We calculate the defect formation energy of 12 point defects in crystals that contain germanium one by one with PBE in VASP until one reaches 9.8 eV within 0.4 eV.

The candidates and their outward shifts of the neighbours, known from earlier calculations, appear in the table.

```
candidate  crystal structure                                                                                                 defect  mean outward shift of neighbours (Å)
Si3Ge3N8                R-3m                                                             Si vacancy (6-fold site), cell of 27 atoms                                   0.1
CaGa2GeTe             P6_3mc                                            Ge-on-Ga antisite (next to 1 Ga and 3 Te), cell of 30 atoms                                   0.0
Mg4SiGe                 R-3m  Ge-on-Mg antisite (next to 3 Ge and 1 Si), +1.6% biaxial strain in the (0001) plane, cell of 24 atoms                                   0.0
SiGeSnN4                  Pm                                                      Ge-on-Si antisite (site 1 of 2), cell of 28 atoms                                   0.1
Mg4SiGeO8               P3m1                                                      Ge-on-Mg antisite (site 1 of 2), cell of 28 atoms                                   0.1
Si2Ge2SnC               Imm2                                                            Si vacancy (next to 4 Ge), cell of 29 atoms                                  -0.5
TiGeO4               P-42_1m                                                                           Ge vacancy, cell of 23 atoms                                   0.2
Ta3Si4Ge2                 C2                                                   Si vacancy (next to 5 Si and 5 Ta), cell of 26 atoms                                   0.0
MoSiGe                  I4mm                                                                           Si vacancy, cell of 26 atoms                                   0.0
Si2GeN4                   Pm                                                              N vacancy (site 3 of 8), cell of 27 atoms                                  -0.1
Si2GeC                  Pmm2                                             C-on-Si antisite (next to 2 Ge and 2 Si), cell of 32 atoms                                  -0.3
Si3Ge5Sn2                R3m                                                             Si vacancy (site 1 of 3), cell of 29 atoms                                  -0.5
```

For point defects in crystals that contain germanium, earlier results show that the defect formation energy mostly rises with the outward shift of the neighbours, with a larger outward shift of the neighbours giving a higher defect formation energy. This steers the search. Our first calculation, for the Ge-on-Mg antisite in Mg4SiGe, yields a defect formation energy of 1.1 eV. Too low. We therefore turn to the Si vacancy in Si3Ge3N8, whose outward shift of the neighbours is larger at 0.1 Å, and obtain 9.0 eV. We are below the target and move to a larger outward shift of the neighbours: the Ge vacancy in TiGeO4, at 0.2 Å, yields 9.9 eV. With this result the crystal matches 9.8 eV, and the search stops after three runs.